Target: a mean nearest-neighbour distance of 2.87 Å, within 0.01 Å. Candidates: 10 crystals of space group Cm that contain bromine. I calculate them one by one with rev-vdW-DF2, in VASP 6.6.1. Known mean atomic mass for all candidates:

| candidate | mean atomic mass (u) |
|---|---|
| CrFeBr4 | 71.2 |
| Co3BrCl5 | 48.2 |
| ZrHfBrCl5 | 65.9 |
| CdSnIBr3 | 99.6 |
| Be2BrCl3 | 34.0 |
| ZrHfBr5Cl | 88.1 |
| Mn2As3P2BrCl2 | 54.7 |
| Mn2As3P2Br2Cl | 59.2 |
| Cd2Si2As3Br3 | 74.5 |
| CoNi2BrCl5 | 48.2 |

My choice follows earlier results for crystals of space group Cm that contain bromine, in which the mean nearest-neighbour distance is mostly larger where the mean atomic mass is higher.

1. First candidate: Be2BrCl3. Result: 2.06 Å.
2. Below target. The next choice is CdSnIBr3, with a higher mean atomic mass of 99.6 u, giving 2.87 Å.

So this is the one, and I stop here.